Which of these 11 crystals that contain tellurium has a formation energy of -0.4653 eV/atom, give or take 0.0200 eV/atom? We go through them one by one, computing the formation energy with PET-OMAD-S+D3(BJ) in UPET.

To start with, this is the mean nearest-neighbour distance of each candidate from earlier calculations:

| candidate | structure | mean nearest-neighbour distance (Å) |
|---|---|---|
| WTeSe | P6_3mc | 2.58 |
| As2Te2Se | R3m | 2.75 |
| BiSb3Te2Se4 | R3m | 2.90 |
| Mg5Te3Se2 | I-4m2 | 2.64 |
| ReTeS | F-43m | 2.47 |
| W2Mo2TeSe7 | Pm | 2.52 |
| Zn3Cd2HgTe3Se3 | P31m | 2.55 |
| BiSb3Te4Se2 | Pm | 2.95 |
| IrSbTe | Pca2_1 | 2.62 |
| Bi4Sb4Te6Se3S3 | Pm | 2.90 |
| BiSb3Te6 | R3m | 3.01 |

What guides the choice is a trend in earlier results for crystals that contain tellurium: where the mean nearest-neighbour distance is larger, the formation energy is mostly higher too.

First up is BiSb3Te6, which gives -0.1458 eV/atom. The result is too high, so a crystal with a smaller mean nearest-neighbour distance comes next: As2Te2Se, with a mean nearest-neighbour distance of 2.75 Å. It gives -0.0459 eV/atom. The result for As2Te2Se moved away from the target, against the rule of thumb, so the mean nearest-neighbour distance isn't the whole story. Still, the search goes on. We're above the target, so we pick ReTeS, whose mean nearest-neighbour distance of 2.47 Å is smaller. That gives -0.4598 eV/atom. With that result, close to -0.4653 eV/atom, this crystal is the one the search was looking for.